Which of the 15 crystals of four elements reaches an effective electron mass of 0.48 mₑ, within 0.07 mₑ? The candidates are calculated in turn with mBJ, using VASP 6.6.1. The geometries entering these calculations come from an earlier relaxation with PBEsol.

For each candidate, the minimum direct gap has already been calculated. These values are collected in the following table.

| candidate | structure | minimum direct gap (eV) |
|---|---|---|
| MgTaNbO6 | P4_2nm | 3.45 |
| Mg2ZnCdS4 | R-3m | 2.88 |
| LuScTa2O8 | P2 | 5.40 |
| Zn3In2GeO8 | Cm | 2.51 |
| ZnHgPI | Pmm2 | 2.05 |
| ZrTiGe2O6 | I4mm | 3.27 |
| AlGaIn2Se6 | P1 | 1.68 |
| ScAl2GaO6 | I-42m | 3.83 |
| RbLaSn2O6 | I-42m | 2.76 |
| CsInP2S6 | Imm2 | 1.93 |
| Mg2Zn3CdS6 | P3m1 | 3.34 |
| Na2WSnO6 | R-3 | 3.92 |
| Sc2AlGaO6 | P-6m2 | 5.44 |
| Li2TaSbO6 | R3 | 4.70 |
| YGaCu2O4 | P-3m1 | 1.95 |

In earlier results for crystals of four elements, the minimum direct gap and the effective electron mass mostly rise together: a larger minimum direct gap goes with a larger effective electron mass. This is used to select the next candidate.

The first candidate is ScAl2GaO6, and its effective electron mass comes out as 1.04 mₑ. This is too high, so a crystal with a smaller minimum direct gap is chosen next: RbLaSn2O6, with a minimum direct gap of 2.76 eV. It gives 0.35 mₑ. The last two results indicate, by a linear estimate, a minimum direct gap of roughly 2.96 eV. Among those left, Mg2ZnCdS4 with 2.88 eV is nearest, and its result is 0.35 mₑ. This is too low, so a crystal with a larger minimum direct gap is chosen next: ZrTiGe2O6, with a minimum direct gap of 3.27 eV. It gives 0.46 mₑ. The result falls within the tolerance, and the search among the crystals stops here after four runs.